## Volume per atom of Na3Sb (Pmm2) as a function of pressure

For Na3Sb (Pmm2), we look for the pressure that gives a volume per atom of 25.24 Å³ within 0.20 Å³. The volume per atom is calculated with LDA, using CP2K. Runs can be done at 0, 1, 2 and 4 GPa, and at no other setting.

The first run, at 0 GPa, gives 26.79 Å³.

The next run uses 1 GPa and gives 25.62 Å³. This choice follows from two facts: the value so far is too high, and pressure lowers the volume per atom.

That was a step in the right direction, though not far enough. At 2 GPa, further on, the result is 24.60 Å³.

The target of 25.24 Å³ lies between the results of 1 GPa and 2 GPa. These two settings are neighbours, so there is nothing left to try between them, and neither result is within the tolerance. The closer result belongs to 1 GPa, at 25.62 Å³. By linear interpolation, the target would be reached at about 1.4 GPa.